## Searching crystals of space group C2/m for a target band gap

The task is to find a crystal with a band gap of 0.203 eV, within 0.050 eV, among 10 crystals of space group C2/m. Calculations run one by one with LDA in GPAW. Geometry relaxation was done separately, using PBE. Each candidate's mean atomic mass is known in advance:

| candidate | mean atomic mass (u) |
|---|---|
| Pb2BiSbS6 | 93.8 |
| Pb2BiAsS6 | 89.1 |
| Sn3Pb4Te7 | 148.4 |
| Ge3SnC4 | 48.1 |
| GaInO3 | 46.5 |
| Pb2BiPS6 | 84.7 |
| Ca2WN2 | 58.4 |
| ScAlO3 | 24.0 |
| ZnSnO3 | 46.4 |
| Si3Ge | 39.2 |

The search relies on earlier results for crystals of space group C2/m. In these, the band gap is mostly smaller where the mean atomic mass is higher.

First: GaInO3. Result: 1.312 eV. The value is too high, so the search moves to a higher mean atomic mass. Pb2BiPS6 has 84.7 u, and its result is 0.000 eV. That is too low. Next comes a crystal with a lower mean atomic mass: Ca2WN2, at 58.4 u. It gives 0.000 eV. The value is too low, so the search moves to a lower mean atomic mass. Ge3SnC4 has 48.1 u, and its result is 0.236 eV. This is the crystal that was looked for. The search ends here.